# The band gap across crystals that contain gallium: finding a match

Here the question is which crystal among 13 crystals that contain gallium reaches a band gap of 2.708 eV, within 0.100 eV. We calculate the band gap candidate by candidate with RPBE+D3 in GPAW. Before these calculations, all structures were relaxed with a different method, PBE.

The mean atomic mass of every candidate is known in advance and is given in the following table.

```
candidate                  mean atomic mass (u)
GaInCu2O4 (P-6m2)                            47
Ga5Sb2As2P (Imm2)                            77
GaInN2 (R3m)                                 53
Al6GaBN8 (Cm)                                22
GaInAs2 (R3m)                                84
La6GaAs (P4/mmm)                            122
Ga3InO6 (R3)                                 42
AlGa2In2As5 (Cm)                             77
LaGaO3 (cubic perovskite)                    51
Mg2Ga2O5 (P2_1/m)                            30
GaInBi2 (R3m)                               151
Al3Ga3Bi2As4 (Cm)                            84
Ga2InAsN2 (I-4m2)                            60
```

We can guide the search with a trend seen in earlier results for crystals that contain gallium: where the mean atomic mass is higher, the band gap is mostly smaller.

We start with Ga5Sb2As2P, whose band gap comes out as 0.000 eV. The result lies below the target. Following the rule of thumb, we pick a crystal whose mean atomic mass is lower, namely Al6GaBN8 (22 u), and obtain 3.720 eV. From the last two results, a linear estimate gives a mean atomic mass of roughly 37 u. Among the candidates left, Ga3InO6 is nearest with 42 u. The result is 1.963 eV. A straight line through the last two results puts the target at a mean atomic mass of about 34 u. Of the candidates left, Mg2Ga2O5 is closest, at 30 u. It gives 2.713 eV. This is the crystal we wanted, found after four runs.